The question addressed here is at which strain along [100] under uniaxial stress the uniaxial stress of Co5NiIr2 (C2/m) reaches 2.62 GPa, within 0.50 GPa, and it is answered by MACE-MPA-0 calculations in MACE 0.3.16. Calculations are available only at -1.6, -0.8, +0.8 and +1.6 %, so the answer can be given only in terms of these settings.

Starting at -0.8 %, the first run returns -2.81 GPa.
It is established that more stretching needs more tensile stress. As the value found up to this point is too low, the search continued at +0.8 %, where the calculation gave 2.65 GPa.
The result is thus within the tolerance, which concludes the search after two runs.
If one interpolates between the runs, exactly 2.62 GPa is expected at about +0.791 %.